Using VASP with r2SCAN, runs for ZnCd3Te4 (Cm) at different values of share of Cd replaced by Mg are made until the band gap comes within 0.1 eV of 1.3 eV. For the structures, a prior PBEsol relaxation was used. We can run at 0, 33.3, 66.7 and 100 %, with nothing in between.

The search starts at 33.3 %, which gives 1.6 eV.

Above target so far. To find out which way to go, the next run is at 100 % and gives 2.2 eV.

The last step moved away from the target, so the search turns to 0 % on the opposite side, with 1.3 eV.

This meets the tolerance. Search finished.